### Choosing the biaxial strain in the (001) plane that gives B2PN (P-4m2) its target mean nearest-neighbour distance

We seek the biaxial strain in the (001) plane at which B2PN (P-4m2) has a mean nearest-neighbour distance of 1.744 Å (tolerance 0.001 Å). The mean nearest-neighbour distance is calculated with PBEsol, using VASP. Only 0, +0.8, +1.6 and +2.4 % may be used as settings for the runs.

A first calculation at +0.8 % yields 1.736 Å. The value so far is too low. Since stretching a crystal usually moves its atoms apart, the next setting to try is +2.4 %, which gives 1.753 Å. A straight line through the two latest results meets the target near +1.55 %, so the next run is at +1.6 %: 1.744 Å. The result agrees with the target of 1.744 Å within the tolerance, so no further runs are needed.